For MoSnO5 (Amm2), the question is which pressure gives a mean nearest-neighbour distance of 1.8956 Å within 0.0020 Å. It is answered with MACE-MPA-0 calculations, run in MACE 0.3.16. Calculations can be run only at the settings 0, 5, 10 and 15 GPa, so the answer has to be taken from among these values.

At 0 GPa, the first run yields 1.9201 Å. Here the value is too high, and pressure usually brings the atoms closer together. This points to 10 GPa as the next setting, which yields 1.8959 Å. The target, 1.8956 Å, is reached within the tolerance, so the search ends.